Picking one of the films that contain arsenic by its surface energy

Here the question is which crystal among 9 films that contain arsenic reaches a surface energy of 0.79 J/m², within 0.04 J/m². We calculate the surface energy candidate by candidate with PBEsol in GPAW.

Earlier calculations already give the mean nearest-neighbour distance for each candidate, as listed in the following table.

| candidate | crystal structure | film | mean nearest-neighbour distance (Å) |
|---|---|---|---|
| Ga2SbAs(11-20) | R3m | 8.3 Å | 2.5021 |
| IrAs2(010) | P2_1/c | 9.1 Å | 2.3983 |
| In3AsP2(100) | I-4m2 | 4.2 Å | 2.5021 |
| SrRu2As2(100) | I4/mmm | 8.3 Å | 2.5602 |
| Ga2InAs3(11-20) | P3m1 | 8.2 Å | 2.4787 |
| Zr4As4C(100) | I4/mmm | 7.0 Å | 2.4540 |
| AlIn2SbAs2(11-20) | P3m1 | 8.6 Å | 2.5794 |
| GaAlAs2(11-20) | R3m | 6.0 Å | 2.4532 |
| In2WMoAs2(100) | C2/m | 9.3 Å | 2.6602 |

Since earlier results for films that contain arsenic show that those with a larger mean nearest-neighbour distance mostly have a lower surface energy, we let the mean nearest-neighbour distance guide our choice.

As a first candidate we take AlIn2SbAs2(11-20), which gives 0.47 J/m². That falls short of the target, so we move to Ga2SbAs(11-20), which has a smaller mean nearest-neighbour distance of 2.5021 Å. The calculation gives 0.56 J/m². The result lies below the target. Following the rule of thumb, we pick a crystal whose mean nearest-neighbour distance is smaller, namely GaAlAs2(11-20) (2.4532 Å), and obtain 0.80 J/m². This is the crystal we wanted, found after three runs.